At what biaxial strain in the (110) plane does the maximum atomic spin moment of MnFeNi6 (P4/mmm) come to 3.25 μB within 0.01 μB? I determined this with PBE calculations in Quantum ESPRESSO. The available runs cover -2.4, -1.2, 0, +1.2 and +2.4 % and nothing in between.

My first calculation is at 0 %. It gives 3.29 μB. The result lies above the target. I do not yet know which way to go, so I try +2.4 %, which gives 3.34 μB.

Drawing a straight line through the last two results puts the target at about -1.9 %. At -2.4 %, the nearest setting I can use, the result is 3.21 μB. From a straight line through the last two runs I expect the target near -0.9 %, so I go to -1.2 %, the closest available. The result is 3.25 μB. That is close enough, so no further runs were needed.